Among 10 crystals of space group C2, we look for one with a formation energy of -1.93 eV/atom, to within 0.10 eV/atom. Candidates are calculated one after another with PBEsol in Quantum ESPRESSO.

From earlier calculations, the candidates have the following mean nearest-neighbour distances:

| candidate | mean nearest-neighbour distance (Å) |
|---|---|
| Al2GaIn2P5 | 2.397 |
| Y2TaNbO8 | 1.954 |
| ZrNbSi2Ge2 | 2.629 |
| ZrHfN2 | 2.240 |
| Si2GeO6 | 1.635 |
| Ga2In4As5N | 2.367 |
| LaYTaNbO8 | 1.971 |
| La3YTa2Nb2O16 | 1.969 |
| Si2SnO6 | 1.659 |
| HfTi | 2.861 |

The choice of candidate rests on a trend from earlier results for crystals of space group C2. Those with a larger mean nearest-neighbour distance mostly show a higher formation energy. Starting with Y2TaNbO8, the formation energy comes out as -3.31 eV/atom. This is too low, so the next candidate has a larger mean nearest-neighbour distance: Ga2In4As5N, at 2.367 Å. It gives -0.13 eV/atom. A straight line through the last two points reaches the target at a mean nearest-neighbour distance near 2.133 Å. Closest among the rest is ZrHfN2, with 2.240 Å, giving -1.97 eV/atom. Its value matches the target of -1.93 eV/atom within the tolerance, so this is the crystal we were looking for.